Screening of crystals that contain molybdenum for a given phonon-limited resistivity at 300 K

We sought the crystal among 12 crystals that contain molybdenum whose phonon-limited resistivity at 300 K is 25 μΩ cm, within 2 μΩ cm. The phonon-limited resistivity at 300 K was calculated for one candidate at a time with PBEsol in the unnamed code. The following table reports, for each candidate, the Drude plasma energy obtained in earlier calculations.

| candidate | structure | Drude plasma energy (eV) |
|---|---|---|
| NbMo | P2_1/m | 7.997 |
| ZrMoSi | Fmmm | 3.603 |
| TiMoN | Imma | 3.980 |
| WMoC | P3m1 | 6.756 |
| TiMoSi | Fmmm | 3.507 |
| TaWMoN3 | R3 | 6.254 |
| Ni4Mo | I4/m | 3.242 |
| PtRhMo2 | Pmm2 | 5.904 |
| TaMoAsC | P3m1 | 3.002 |
| WMoSi2Ge2 | P4/mmm | 2.597 |
| TaNb2MoC2 | P3m1 | 3.965 |
| WMo | Cmmm | 8.131 |

Among crystals that contain molybdenum, a higher Drude plasma energy mostly goes with a lower phonon-limited resistivity at 300 K, according to earlier results. We use this to guide the search.

1. The first candidate was TaMoAsC, with a phonon-limited resistivity at 300 K of 56 μΩ cm.
2. To lower the result, the next candidate needed a higher Drude plasma energy. TaWMoN3, with 6.254 eV, gave 25 μΩ cm.

It is therefore the crystal that was looked for. The search required two runs.